We look for a crystal with a density of 6.417 g/cm³, give or take 0.100 g/cm³, among 11 crystals of space group R-3m. The density is computed for one candidate after another, with PBE in VASP 6.6.1. We already have the mean atomic mass for all candidates, as listed below.

| candidate | mean atomic mass (u) |
|---|---|
| HgPb3S4 | 119 |
| PtRh | 149 |
| Sc5In2N7 | 39 |
| Pb4Te3Se | 161 |
| DyAgS2 | 84 |
| LiYS2 | 40 |
| CoAuSi4 | 61 |
| CdPbSe2 | 119 |
| Zr3N2 | 60 |
| ZrAl | 59 |
| SiGe5N8 | 36 |

Earlier results for crystals of space group R-3m show that those with a higher mean atomic mass mostly have a higher density, which helps choose where to look next. The search begins with Sc5In2N7. Its density is 5.481 g/cm³. That is too low, so a crystal with a higher mean atomic mass is next: ZrAl, whose mean atomic mass is 59 u. It gives 4.850 g/cm³. With ZrAl, the result went the wrong way despite the rule of thumb. The mean atomic mass is not the whole story, but we continue. To bring the value up, we move to DyAgS2, whose mean atomic mass of 84 u is higher. Its result is 6.482 g/cm³. So this is the one, and no further candidates need checking.